Finding a wanted Young's modulus among crystals that contain nitrogen

The task is to identify, from 12 crystals that contain nitrogen, a crystal whose Young's modulus equals 470.8 GPa within 10.0 GPa. I proceed candidate by candidate, calculating the Young's modulus with PET-MAD-S 1.6 in UPET 0.3.1. I begin with the formation energy of the candidates, known from earlier calculations and given in the table below.

| candidate | formation energy (eV/atom) |
|---|---|
| Ga6PN5 (Cm) | -0.50 |
| Hf3Ti2MoN6 (P-62m) | -1.68 |
| NbN (WC type) | -1.37 |
| Sc2AlN3 (P4/mmm) | -1.85 |
| YSc2Ga2N5 (R-3m) | -1.31 |
| TaWMoN3 (Amm2) | -0.65 |
| YAlIn2N4 (Cm) | -0.81 |
| ZrHf4N5 (R-3m) | -1.93 |
| AlGaPN (Pm) | -0.56 |
| Zr3CN2 (Immm) | -1.73 |
| Al2InB3N6 (P31m) | -0.72 |
| CaCuN (P6_3/mmc) | -0.33 |

My choice is guided by earlier results for crystals that contain nitrogen, in which those with a higher formation energy mostly show a lower Young's modulus.

The first candidate is Ga6PN5, with a Young's modulus of 225.7 GPa. The result is below the target. Moving to a lower formation energy, I took Hf3Ti2MoN6, at -1.68 eV/atom, which gives 461.8 GPa. The calculation for Hf3Ti2MoN6 gives 461.8 GPa, which satisfies the target. I needed two runs in all.